### How to pick, from crystals that contain iridium, a crystal with a chosen longitudinal speed of sound

We want to find, among 12 crystals that contain iridium, a crystal with a longitudinal speed of sound of 7.0 km/s, allowing 0.1 km/s either way. The longitudinal speed of sound is calculated for one candidate after another with HSE06 in the unnamed code. Before starting, it helps to list what we already know: the mean atomic mass of every candidate.

| candidate | mean atomic mass (u) |
|---|---|
| Cu2Ir (CdI2 type) | 106 |
| IrRuO4 (I4_1md) | 60 |
| InIrO4 (I4_1md) | 62 |
| HfMnIrGe (F-43m) | 125 |
| Al4CoNi2Ir (Pmmm) | 60 |
| IrW (Pmma) | 188 |
| Ir3Ge (I4/mcm) | 162 |
| Ti2Co3PtIr2 (C2/m) | 107 |
| Ti2Co3Ir3 (R-3m) | 106 |
| IrSn (P6/mmm) | 155 |
| LiCoIrSi (F-43m) | 72 |
| TiMnIrGe (F-43m) | 92 |

For crystals that contain iridium, earlier results suggest that a higher mean atomic mass usually goes with a lower longitudinal speed of sound. This helps us decide which candidate to try.

The first candidate is Cu2Ir, and its longitudinal speed of sound comes out as 4.9 km/s.

Since the value falls short, we look for a lower mean atomic mass. IrRuO4 has 60 u, and its result is 7.0 km/s.

We are now close enough to the target of 7.0 km/s, and this crystal is the one we wanted.